This search finds the strain along [100] under uniaxial stress that brings the band gap of WMo3O12 (Pm) to 1.480 eV, with a tolerance of 0.030 eV. All runs were done with r2SCAN in the unnamed plane-wave code. Before these calculations, all structures had been relaxed with rVV10. For this question, the choice is limited to -1, 0, +1 and +2 %, since those are the only settings at which runs are possible.

The first run, at 0 %, gives 1.706 eV. Too high. One run is not enough to know which way to go, so the next run is at +1 %. It gives 1.905 eV. A straight line through the last two runs reaches the target at about -1.1 %. The nearest available setting is -1 %, which gives 1.492 eV. This falls inside the tolerance, so no further runs are needed. In total the search took three runs.